Which of 16 crystals of space group P3m1 has an elastic constant C11 of 275.3 GPa within 10.0 GPa? The elastic constant C11 is calculated with PET-OMat-S in UPET, one candidate at a time.

Values of volume per atom for all candidates, taken from earlier calculations, are as follows.

```
candidate,volume per atom (Å³)
GaBPN,12.047
In2SbP,31.390
Zn5CuO6,12.305
In2CS,21.449
MgZn2Hg3Te6,34.066
NiPd2IrSi2,14.364
InBSbN,17.807
Ta3NbNi8,12.887
Y3Al2GaN6,14.640
Cu5Pd4Sn3,15.449
Ni7Si2Ge2,12.023
CuAg,14.992
Ga3SbAs2,25.877
Cs3SbAsCl9,34.455
Ga8P3N5,14.830
NbGe2B,17.449
```

Earlier results for crystals of space group P3m1 show that those with a larger volume per atom mostly have a lower elastic constant C11, which guides the choice.

First, GaBPN is calculated, giving 314.2 GPa. The value exceeds the target, so Cu5Pd4Sn3, with a larger volume per atom of 15.449 Å³, comes next and gives 177.8 GPa. A linear estimate from the last two results places the target at a volume per atom of about 13.017 Å³. The closest remaining candidate is Ta3NbNi8, at 12.887 Å³, which gives 327.5 GPa. Linearly, the last two results point to a volume per atom of about 13.780 Å³. Among the remaining candidates, NiPd2IrSi2 (14.364 Å³) is closest. It gives 275.5 GPa. This is the crystal sought, and the search ends.